In this exercise we search among 12 crystals of space group Pm-3m for one whose density is 11.3 g/cm³ within 0.3 g/cm³. Each candidate is calculated in turn with PET-MAD-S 1.6 in UPET. We begin with the mean atomic mass, already known for each candidate and collected in the table.

\begin{tabular}{lr}
\hline
candidate & mean atomic mass (u) \\
\hline
ScHf3N4 & 80 \\
Sc3ZrN4 & 35 \\
Mg3CdO4 & 31 \\
Sc3SnC & 53 \\
Sc3InN & 53 \\
CdSn3S4 & 75 \\
ScIn3N4 & 56 \\
Sn3PbF8 & 60 \\
Ta3WC4 & 97 \\
La3YC & 104 \\
YB6 & 22 \\
TiTa3C4 & 80 \\
\hline
\end{tabular}

Among crystals of space group Pm-3m, earlier results show that a higher mean atomic mass mostly goes with a higher density. This trend helps us decide which candidate to try next.

1. The search opens with Sn3PbF8, whose density is 6.0 g/cm³.
2. We are below the target and therefore move to a higher mean atomic mass. For Ta3WC4, at 97 u, we find 14.8 g/cm³.
3. This is too high, so we turn to a crystal with a lower mean atomic mass: ScHf3N4, whose mean atomic mass is 80 u. It gives 11.4 g/cm³.

We have therefore found the crystal we were looking for, after three runs in total.